At what share of Ta replaced by Nb does the entropy at 298 K of TaRuSb (half-Heusler) reach 30.83 J/(K·mol of atoms), within 0.09 J/(K·mol of atoms)? We answer this with PBEsol calculations in VASP 6.6.1. Calculations can only be run at the following settings: 0, 25, 50, 75 and 100 %.

We started at 100 %, which gives 30.33 J/(K·mol of atoms). Starting from an extreme setting gave a value below the target. That leaves only the settings on one side, and 75 % comes next, at 30.79 J/(K·mol of atoms). That meets the tolerance, and the search finishes after two runs.